We look for the thickness of a film with (110) faces at which the surface energy of MoSiGe (I4mm) reaches 2.20 J/m², within 0.01 J/m², and answer this with PBEsol calculations in the unnamed plane-wave code. We restrict the search to 4.6, 6.9, 9.2 and 11.5 Å, since the setup allows runs at these settings only.

The first result is 2.17 J/m², at 6.9 Å. Since the value is too low and one point gives no direction, we make a second run at 4.6 Å. It yields 2.11 J/m². That step moves away from the target. We therefore try 9.2 Å, on the other side, and get 2.18 J/m². Still short of the target, we push further to 11.5 Å, which gives 2.20 J/m². That meets the tolerance, and the search for 2.20 J/m² ends here.